**Value of pressure giving a required volume per atom for ScInO3 (R3c)**

At which pressure does the volume per atom of ScInO3 (R3c) reach 12.2 Å³, within 0.1 Å³? Calculations with CHGNet 0.3.0 in the chgnet package answer this. The available settings are limited to 0, 5, 10, 15 and 20 GPa.

The first run, at 20 GPa, gives 11.3 Å³. So far the result is too low, and because pressure lowers the volume per atom, the search moves to 15 GPa: 11.6 Å³.

A straight line through the last two runs reaches the target at about 5.0 GPa. The nearest available setting, 5 GPa, gives 12.2 Å³. The result is within the tolerance, and the search stops.